The question is at which thickness of a film with (110) faces the surface energy of AuW (CsCl type) reaches 0.9 J/m², within 0.1 J/m². I answered it with PBEsol calculations in Quantum ESPRESSO. I can only run the calculations at 4.5, 9, 13.6 and 18.1 Å, so the answer has to come from one of those settings.

At 4.5 Å the first calculation gives 1.5 J/m².

With the first run placed at one end of the range of settings and its result too high, all remaining candidates lie on a single side. Among them, 9 Å comes next, and it gives 0.9 J/m². That meets the target within the tolerance, after two runs.